# Identifying cadmium-doped crystals that contain oxygen with a target change in volume per atom

Which of 10 cadmium-doped crystals that contain oxygen has a change in volume per atom of 4.256 %, within 0.100 %? To answer this, the change in volume per atom is calculated candidate by candidate at the PET-OMat-S+D3(BJ) level using UPET 0.3.1.

For each candidate, the distance to the site's neighbours is already available from earlier calculations and is reported below.

<table>
<tr><th>candidate</th><th>crystal structure</th><th>defect</th><th>mean distance to neighbours (Å)</th></tr>
<tr><td>MgZnSiGeO6</td><td>R3</td><td>Cd-doped, cell of 40 atoms</td><td>2.25</td></tr>
<tr><td>LiTaO3</td><td>R3c</td><td>Cd-doped, cell of 40 atoms</td><td>2.33</td></tr>
<tr><td>Al3GaO6</td><td>R3</td><td>Cd-doped, cell of 40 atoms</td><td>2.25</td></tr>
<tr><td>ZnSn2O3</td><td>P2_1/m</td><td>Cd-doped, cell of 24 atoms</td><td>2.30</td></tr>
<tr><td>Na3AgO</td><td>Pm-3m</td><td>Cd-doped, cell of 35 atoms</td><td>3.33</td></tr>
<tr><td>LaGaO3</td><td>R-3c</td><td>Cd-doped, cell of 30 atoms</td><td>2.20</td></tr>
<tr><td>AlInO3</td><td>R3c</td><td>Cd-doped, cell of 40 atoms</td><td>2.34</td></tr>
<tr><td>AlIn3O6</td><td>R3</td><td>Cd-doped, cell of 40 atoms</td><td>2.34</td></tr>
<tr><td>Mg4ZnO5</td><td>R-3m</td><td>Cd-doped, cell of 40 atoms</td><td>2.24</td></tr>
<tr><td>In2O3</td><td>R-3c</td><td>Cd-doped, cell of 30 atoms</td><td>2.32</td></tr>
</table>

The choice of candidates is guided by the observation, from earlier results for cadmium-doped crystals that contain oxygen, that a larger distance to the site's neighbours tends to coincide with a smaller change in volume per atom.

Cd-doped Mg4ZnO5 is calculated first and gives 2.366 %. As this falls short of the target, a crystal with a smaller distance to the site's neighbours is chosen next: Cd-doped LaGaO3, with 2.20 Å, which gives 4.222 %. The target is reproduced within the tolerance, and this crystal is accordingly selected.